# Selecting from crystals that contain aluminium by band gap

Which of 8 crystals that contain aluminium has a band gap of 1.4 eV, within 0.2 eV? We calculate the band gap one candidate at a time with RPBE in the unnamed code. Each candidate's mean atomic mass is available beforehand:

| candidate | structure | mean atomic mass (u) |
|---|---|---|
| AlNi | CsCl type | 42.8 |
| LaAlO3 | cubic perovskite | 42.8 |
| ZnAl2O4 | spinel | 26.2 |
| AlFe | CsCl type | 41.4 |
| AlSb | zinc blende | 74.4 |
| AlP | zinc blende | 29.0 |
| TiAl3 | I4/mmm | 32.2 |
| MgAl2O4 | spinel | 20.3 |

For crystals that contain aluminium, earlier results link a higher mean atomic mass mostly to a smaller band gap. This guides the selection.

LaAlO3 is tried first, with a band gap of 3.6 eV.

To lower the result, the next candidate has a higher mean atomic mass: AlSb at 74.4 u, yielding 1.3 eV.

This crystal fulfils the requirement, and the search is complete after two runs.